Exercise: which of 10 crystals of space group Cm has a band gap of 1.381 eV, within 0.050 eV? The band gap is calculated one candidate at a time with revPBE in GPAW 26.7.0. The volume per atom of each candidate is known from earlier calculations and is listed below.

| candidate | volume per atom (Å³) |
|---|---|
| Ga8As7P | 24.1 |
| Al6Ga2As7P | 23.7 |
| Al8As7P | 23.6 |
| AlIn2AsP2 | 25.8 |
| HfCd2SiO6 | 11.7 |
| AlGaIn4As2P4 | 25.9 |
| AlIn3N4 | 14.8 |
| Al5Ga3As7P | 23.8 |
| GaIn2AsP2 | 26.0 |
| Al2Ga6As7P | 24.0 |

For crystals of space group Cm, earlier results indicate that the band gap is mostly smaller where the volume per atom is larger. The choice of candidates follows this trend.

1. Start with AlIn2AsP2. The result is 0.721 eV.
2. This is too low, so a crystal with a smaller volume per atom is tried next: Al8As7P, whose volume per atom is 23.6 Å³. It gives 1.564 eV.
3. Linear estimate from the last two points: a volume per atom of about 24.1 Å³. The closest remaining candidate is Ga8As7P, at 24.1 Å³, which gives 0.215 eV.
4. The result is below target, so a smaller volume per atom is called for. Al6Ga2As7P has 23.7 Å³ and comes out at 1.389 eV.

The target is met by Al6Ga2As7P, which gives 1.389 eV. This required four runs.